The aim is to identify which of 13 crystals that contain tungsten has a formation energy of -0.379 eV/atom, within 0.040 eV/atom. The formation energy is calculated for one candidate at a time with LDA in SIESTA.

Values of mean nearest-neighbour distance from earlier calculations are given for all candidates in the following table.

```
candidate,structure,mean nearest-neighbour distance (Å)
TaW2CN2,Amm2,2.170
WMo3Se8,Imm2,2.529
Ta2RuW,Heusler,2.728
TaW2Mo,P4/mmm,2.734
CoRu2W,P-6m2,2.553
Nb2WMo2,C2/m,2.709
AgWP2Se6,C2,2.323
AgW3,Fm-3m,2.731
ReWSe3S,P3m1,2.480
WMoO4,Cmmm,1.951
VWGe4,Pmc2_1,2.546
Ir3Ru3W2,P-6m2,2.673
TaCr2W2,I4/mmm,2.604
```

Earlier results for crystals that contain tungsten show that those with a larger mean nearest-neighbour distance mostly have a higher formation energy. This is used to guide the choice of candidates. Starting with WMoO4, a value of -2.387 eV/atom was obtained. As the last result is too low, TaCr2W2, with a larger mean nearest-neighbour distance (2.604 Å), was calculated next and gave 0.063 eV/atom. A linear estimate from the last two points places the target near a mean nearest-neighbour distance of 2.486 Å. The closest remaining candidate is ReWSe3S, at 2.480 Å, which yielded -0.401 eV/atom. This crystal reproduces -0.379 eV/atom within the tolerance and is therefore the one that was looked for.